## The minimum direct gap of Zr2HfTiO8 (C222) as a function of strain along [001] under uniaxial stress

Using PBEsol in the unnamed plane-wave code, we look for the strain along [001] under uniaxial stress at which Zr2HfTiO8 (C222) reaches a minimum direct gap of 3.080 eV, allowing a deviation of 0.005 eV. We cannot choose the setting freely, because runs are possible only at -1.6, -0.8, 0, +0.8 and +1.6 %.

Our first run is at 0 %. It gives 3.035 eV. This value lies below the target. One run alone does not tell us in which direction to go, so we try +1.6 % next and obtain 2.983 eV. A straight line through the last two runs reaches the target at about −1.38 %. The nearest setting available is −1.6 %, which gives 3.080 eV. This result is close enough to the target of 3.080 eV, and the search stops after three runs.

The runs described above are listed in the next table in the order in which they were made.

```
strain (%)  minimum direct gap (eV)
0                             3.035
1.6                           2.983
−1.6                          3.080
```